The lattice parameter a across crystals with the zinc-blende structure and the choice of a candidate

The task is to identify, among 13 crystals with the zinc-blende structure, a crystal whose lattice parameter a equals 5.054 Å within 0.070 Å. Calculations are performed with LDA in VASP 6.6.1 for one candidate at a time.

For every candidate the mean atomic mass is known in advance, and it is given in the table below.

```
candidate,mean atomic mass (u)
PbTe,167.40
InAs,94.87
CaO,28.04
PbS,119.63
CdSe,95.69
NaH,12.00
KF,29.05
InSb,118.29
AgO,61.93
InBi,161.90
TiB,29.34
GaF,44.36
InP,72.90
```

Earlier results for crystals with the zinc-blende structure show that those with a higher mean atomic mass mostly also have a larger lattice parameter a, and this guides the choice of the next candidate.

For CaO, with which the search opens, the result is 5.127 Å. To bring the value down toward the target, a crystal with a lower mean atomic mass is chosen next: NaH, at 12.00 u, which gives 5.068 Å. That agrees with the target of 5.054 Å closely enough, so this is the crystal in question, and the search stops.